**Finding the share of Sn replaced by Ge at which HfSn3O8 (P2/m) reaches a target lattice parameter b**

At which share of Sn replaced by Ge the lattice parameter b of HfSn3O8 (P2/m) comes to 3.0509 Å, within 0.0100 Å, is settled here by calculations with PBEsol in VASP. Within this work, runs are possible at 0, 33.3, 66.7 and 100 % and at no other settings.

First, 0 % is tried, giving 3.2057 Å. A value that is too high at an end of the range leaves just one direction to go. So the search moves to 33.3 %. This run gives 3.1398 Å. Linear estimation from the last two runs gives about 78 %. Of the available settings, 66.7 % lies nearest, and it yields 3.0518 Å. Since this result is close enough to the target of 3.0509 Å, the search ends.